**Finding the strain along [110] under uniaxial stress at which TiSiO4 (I-4m2) has the volume per atom we want**

The goal is a volume per atom of 10.44 Å³ for TiSiO4 (I-4m2), within 0.01 Å³. We look for the strain along [110] under uniaxial stress that gives it. The runs use PET-OMat-S in UPET 0.3.1. The catch is that runs exist for -1.2, 0, +1.2 and +2.4 % and for nothing in between.

The search begins at 0 %, which gives 10.35 Å³.

Right now we are too low. From physics, stretching a crystal usually gives it more volume. So the next run should use +1.2 %. That run gives 10.39 Å³.

A linear estimate from the last two points puts the target near +2.7 %. We run at +2.4 %, the closest available setting. That gives 10.43 Å³.

That is close enough to the target. The search took three runs.

All the runs are collected in the table that follows. The order is the order in which they were made.

```
strain (%),volume per atom (Å³)
0,10.35
1.2,10.39
2.4,10.43
```